Tuning the minimum direct gap of In8TeSe6S (R3m) by biaxial strain in the (0001) plane

At what biaxial strain in the (0001) plane is the minimum direct gap of In8TeSe6S (R3m) equal to 1.10 eV, within 0.03 eV? r2SCAN+D3(BJ) calculations in VASP give the answer. All geometries come from an earlier relaxation with PBE+D3(BJ). Calculations can be done at -3, -2, -1 and 0 % and at no other setting.

The first run, at 0 %, gives 0.72 eV.

Starting at the extreme setting left a value that is too low. Every remaining setting lies on one side. The next run uses −1 % and gives 0.90 eV.

A linear estimate from the last two runs puts the target near −2.1 %. The closest setting, −2 %, gives 1.09 eV.

This meets the target of 1.10 eV within the tolerance, and the search ends after three runs.

The table below lists all runs in the order they were made.

```
strain (%)  minimum direct gap (eV)
0                              0.72
−1                             0.90
−2                             1.09
```